This protocol describes a search through 12 crystals with the spinel structure for a minimum direct gap of 3.59 eV, within 0.20 eV. The candidates are calculated one by one with GPAW at the HSE06@PBE level. Before these calculations, all structures were relaxed with PBEsol.

Each candidate is listed below with its mean atomic mass, which is known in advance.

```json
[
  {"candidate": "MgIr2O4", "mean atomic mass (u)": 67.53},
  {"candidate": "Mg2GeO4", "mean atomic mass (u)": 26.46},
  {"candidate": "Y2MgSe4", "mean atomic mass (u)": 74.00},
  {"candidate": "Mg2SiO4", "mean atomic mass (u)": 20.10},
  {"candidate": "ZnIn2O4", "mean atomic mass (u)": 51.29},
  {"candidate": "Lu2HgS4", "mean atomic mass (u)": 96.97},
  {"candidate": "Y2CdSe4", "mean atomic mass (u)": 86.59},
  {"candidate": "Al2CdS4", "mean atomic mass (u)": 42.09},
  {"candidate": "Mg2SnO4", "mean atomic mass (u)": 33.05},
  {"candidate": "In2CdO4", "mean atomic mass (u)": 58.01},
  {"candidate": "Y2ZnSe4", "mean atomic mass (u)": 79.87},
  {"candidate": "CdAl2O4", "mean atomic mass (u)": 32.91}
]
```

For crystals with the spinel structure, earlier results indicate that the minimum direct gap is mostly smaller when the mean atomic mass is higher. The next candidate is chosen with this in mind.

Run 1: Y2ZnSe4, which gives 1.06 eV. The value falls short of the target. A candidate with a lower mean atomic mass is Al2CdS4 (42.09 u), and its result is 3.52 eV. This crystal is therefore the one we were looking for, and the search ends after two runs.